**Screening films with (001) faces by electron affinity**

Among 15 films with (001) faces, I want one whose electron affinity is 2.97 eV, within 0.20 eV. I run PBE in Quantum ESPRESSO, one candidate after another. Known band gaps of the candidates, from earlier calculations:

```
candidate	crystal structure	film	band gap (eV)
LuN(001)	rock salt	14.3 Å	0.3
SiGeO4(001)	P2_1	14.3 Å	2.6
PtSnSe(001)	P2_13	6.4 Å	0.7
CO2(001)	P4_12_12	8.5 Å	5.6
Ta3N5(001)	Cmcm	5.2 Å	0.8
CaO(001)	rock salt	19.4 Å	3.0
Si3Ge(001)	Cmcm	7.8 Å, H-capped	1.3
ZrO2(001)	P2_1/c	5.3 Å	3.9
Sc4InN5(001)	I4/m	9.1 Å	1.2
NaH(001)	rock salt	21.6 Å	3.3
RbF(001)	rock salt	17.2 Å	4.9
KBr(001)	rock salt	6.7 Å	4.4
BiVO4(001)	I4_1/a	11.8 Å	2.3
MgF2(001)	rutile	9.3 Å	6.1
SnO2(001)	rutile	4.9 Å	0.4
```

I rely on a trend seen in earlier results for films with (001) faces: a larger band gap usually means a smaller electron affinity. I begin with SnO2(001) and get an electron affinity of 5.81 eV. Too high. Moving to a larger band gap, the next choice is ZrO2(001) (3.9 eV), which yields 3.10 eV. ZrO2(001) reaches 3.10 eV, close enough to 2.97 eV, after two runs.